### Finding the strain along [0001] under uniaxial stress at which SrGaCu2 (R-3m) reaches a target density

To find the strain along [0001] under uniaxial stress that brings the density of SrGaCu2 (R-3m) to 5.67 g/cm³ (tolerance 0.01 g/cm³), we ran a series of PET-MAD-S 1.6 calculations in UPET. Only the settings -1, -0.5, 0, +0.5 and +1 % are accessible in the present set of runs.

We started at -0.5 %, which gives 5.73 g/cm³. At this stage the result was too high. It is known that stretching a crystal usually lowers its density, so +0.5 % was chosen next, giving 5.69 g/cm³. A straight line through the last two runs reaches the target at about +1.00 %. The nearest available setting, +1 %, gives 5.67 g/cm³. This meets the target: at +1 %, the value is 5.67 g/cm³, after three runs in total.